# Search over pressure for a target density in LiAlO2 (R-3m)

For LiAlO2 (R-3m), the goal is a density of 3.368 g/cm³ within 0.007 g/cm³, and the pressure that gives it is sought through PBE calculations in CP2K. Runs are possible at 0, 1.5, 3 and 4.5 GPa only, so the answer has to be one of these settings.

The first run, at 0 GPa, gives 3.312 g/cm³. So far the result is too low, and because pressure raises the density, the search moves to 1.5 GPa. There the calculation gives 3.349 g/cm³.

That step was in the right direction yet too small. Going further, to 3 GPa, gives 3.384 g/cm³. No available setting reaches the target of 3.368 g/cm³ within the tolerance. It lies between the results for the neighbouring settings 1.5 GPa and 3 GPa, but neither comes close enough. The closest is 3 GPa, with 3.384 g/cm³, and a straight line between the two results reaches 3.368 g/cm³ at about 2.3 GPa.